Target formation energy among crystals that contain lanthanum

Which of 12 crystals that contain lanthanum has a formation energy of -1.335 eV/atom within 0.100 eV/atom is determined by PBEsol calculations in Quantum ESPRESSO 7.5, one candidate at a time. Earlier calculations give the volume per atom of each candidate, listed below.

```
candidate            volume per atom (Å³)
Li2LaYCu4P4 (P-3m1)                  15.0
La3YO6 (P3m1)                        15.3
LaYRu4Si4 (Cmmm)                     16.8
LaZnTl (P6_3/mmc)                    25.0
La3Sc (Cu3Au type)                   31.5
BaLi4La (F-43m)                      28.6
LaSc2S3 (Immm)                       19.6
La2CuAuSe4 (Pma2)                    23.3
SrLa2TiO6 (R32)                      16.9
Ba2LaNbO6 (C2/m)                     15.9
La2S2O (Pnma)                        22.3
La3YSc4O12 (Im-3m)                   12.9
```

The choice is guided by earlier results for crystals that contain lanthanum: where the volume per atom is larger, the formation energy is mostly higher as well. LaZnTl comes first and gives -0.386 eV/atom. The result is too high. Next is LaSc2S3, whose volume per atom is smaller (19.6 Å³), giving -2.014 eV/atom. A linear estimate from the last two results gives a volume per atom of about 21.9 Å³. The closest remaining candidate, La2S2O at 22.3 Å³, yields -2.728 eV/atom. Against the rule of thumb, La2S2O moved the result away from the target. The volume per atom is not all that counts, and the search goes on. Since the value falls short of the target, La2CuAuSe4 follows, with a larger volume per atom (23.3 Å³) and a result of -1.297 eV/atom. This is within tolerance of the target, -1.335 eV/atom, so this crystal is the one sought. The search took four runs.